The aim is to find which of 9 crystals of two elements has an elastic constant C12 of 32 GPa, within 4 GPa, calculating one candidate at a time with PW91 in SIESTA 5.4.2. From earlier calculations, volume per atom is already known for each candidate:

```
candidate     structure  volume per atom (Å³)
SiGe        zinc blende                22.484
SiSn               P3m1                28.300
MgAg          CsCl type                18.363
Mo3Si             Pm-3n                14.912
CoSi2          fluorite                13.005
CrSi2            P6_422                12.021
Ga2Pt      antifluorite                18.306
VH2            fluorite                 6.205
LiHg          CsCl type                17.335
```

For crystals of two elements, earlier results indicate that elastic constant C12 mostly falls where volume per atom is larger. The search uses this to pick candidates.

For the first candidate, Mo3Si, the elastic constant C12 comes out at 143 GPa. Since the result is above the target, SiSn is chosen next for its larger volume per atom of 28.300 Å³. Its result is 33 GPa. That matches 32 GPa closely enough, so the search stops after two runs.